A search of crystals that contain silicon by density

Which of 11 crystals that contain silicon has a density of 6.096 g/cm³, within 0.200 g/cm³? To find out, I calculated the density for one candidate at a time. I used r2SCAN+rVV10 in the unnamed code.

Each candidate has a known mean atomic mass. These values are given below.

<table>
<tr><th>candidate</th><th>structure</th><th>mean atomic mass (u)</th></tr>
<tr><td>Si5Ge</td><td>P3m1</td><td>36</td></tr>
<tr><td>Si4Ge5Pb2C</td><td>P3m1</td><td>75</td></tr>
<tr><td>Co2PdRuSi8</td><td>Pmmm</td><td>46</td></tr>
<tr><td>CdCo2Si</td><td>P4/mmm</td><td>65</td></tr>
<tr><td>SiGeSn2O8</td><td>Cmmm</td><td>39</td></tr>
<tr><td>TiFe2Si</td><td>Heusler</td><td>47</td></tr>
<tr><td>ZrWSi2</td><td>P-6m2</td><td>83</td></tr>
<tr><td>TiPdSi</td><td>P-62m</td><td>61</td></tr>
<tr><td>Y2Si2O7</td><td>P2_1/c</td><td>31</td></tr>
<tr><td>CuPdSi3Ge</td><td>R3m</td><td>54</td></tr>
<tr><td>ZrSiGe</td><td>F222</td><td>64</td></tr>
</table>

The choice of candidate follows earlier results. For crystals that contain silicon, the mean atomic mass and the density mostly rise together. I started with ZrWSi2. The calculation gives 7.990 g/cm³. The last result is above the target. So I looked for a lower mean atomic mass. ZrSiGe has a mean atomic mass of 64 u and gives 6.178 g/cm³. The target of 6.096 g/cm³ is met within the tolerance. The search over crystals took two runs.